Tuning the mean nearest-neighbour distance of AlGaInP3 (P3m1) by biaxial strain in the (0001) plane

The question is at which biaxial strain in the (0001) plane the mean nearest-neighbour distance of AlGaInP3 (P3m1) reaches 2.3810 Å, within 0.0010 Å. Calculations with PBEsol in Quantum ESPRESSO 7.5 answer it. Runs are available only at the following settings: -2, -1, 0, +1 and +2 %.

Starting at 0 % gives a value of 2.3869 Å. It is known that stretching a crystal usually moves its atoms apart. The value reached so far is too high. The next run therefore uses −2 %. Its result is 2.3747 Å. A straight line through the last two runs reaches the target at about −1.0 %. The nearest available setting is −1 %. It gives 2.3809 Å. This is close enough to the target. No further runs are needed.